Finding the pressure at which Zr2HfGeO8 (P-4m2) reached a chosen volume per atom

Using PET-OMAD-S+D3(BJ) in UPET, we searched for the pressure at which the volume per atom of Zr2HfGeO8 (P-4m2) came to 9.870 Å³, within 0.040 Å³. Runs were possible only at the settings 0, 4, 8, 12 and 16 GPa, so the calculations were limited to these values.

At 0 GPa, the first calculation gave 10.605 Å³. At this point the value was too high. From physics, pressure lowers the volume per atom. Following this, 8 GPa was run next and gave 10.201 Å³. A straight line through the last two runs reached the target at about 14.6 GPa. The nearest available setting was 16 GPa, which gave 9.877 Å³. Since this lay within the tolerance, no further runs were needed, and three runs had been made in total.